### The share of In replaced by Al at which In3Ni2 (P-3m1) attains a given volume per atom

The question is at which share of In replaced by Al the volume per atom of In3Ni2 (P-3m1) reaches 14.7 Å³, within 0.2 Å³. Calculations with PBE in the unnamed code answer it. Calculations are available only at 0, 22.2, 55.6, 77.8 and 100 %.

The search starts at 22.2 %, which gives 17.4 Å³. The value exceeds the target, and the way to go is not yet known. A run at 0 % gives 18.3 Å³. The last step went the wrong way, so the next run is at 77.8 %, on the other side. It gives 14.8 Å³. This lies within the tolerance, and the search ends after three runs.